### Search for a target maximum lasting d-shell moment among crystals of three elements

I go through 9 crystals of three elements one by one, calculating the maximum lasting d-shell moment with PBEsol+DMFT in w2dynamics 1.1.5 on the bands of Quantum ESPRESSO 7.5, until one is within 0.100 μB of 1.853 μB. Before these calculations I had relaxed all crystal structures with r2SCAN. The calculations assume a paramagnet at 600 K.

The maximum instantaneous d-shell moment of every candidate is known from earlier calculations. I list them here.

| candidate | max. instantaneous moment of a d shell (μB) |
|---|---|
| ZrV3N4 (Pm-3m) | 1.9 |
| Nb2VC3 (P-3m1) | 1.8 |
| BaCr3O4 (Cmmm) | 3.9 |
| V2WO6 (P4_2/mnm) | 2.2 |
| NbAl10W (P312) | 1.8 |
| ScMnS2 (P4/mmm) | 4.2 |
| AlFe5Si4 (P4/mmm) | 1.6 |
| TiNiO3 (R-3) | 1.9 |
| Ti3SbO2 (P-3m1) | 1.6 |

My choice follows earlier results for crystals of three elements, in which a larger maximum instantaneous d-shell moment mostly came with a larger maximum lasting d-shell moment.

I start with ScMnS2: 4.131 μB.

The result is too high. Next is V2WO6, with a maximum instantaneous d-shell moment of 2.2 μB, which is smaller. It gives 1.909 μB.

This is the crystal I was looking for, and the search ends after two runs.